## Finding the share of S replaced by Se that gives WS2 (R3m) a chosen lattice parameter a

The question here is at which share of S replaced by Se the lattice parameter a of WS2 (R3m) reaches 3.195 Å, within 0.007 Å. I answered it with rev-vdW-DF2 calculations in Quantum ESPRESSO 7.5. The calculations can only be done at 0, 16.7, 50, 83.3 and 100 %.

The first calculation is at 100 %. The result is 3.305 Å. A value above the target at the end of the range leaves only one direction open. The run with 83.3 % comes next and gives 3.281 Å. A linear estimate from the last two runs puts the target near 23 %. The closest setting I can use is 16.7 %. The result there is 3.194 Å. This value is close enough to 3.195 Å. No further runs are needed.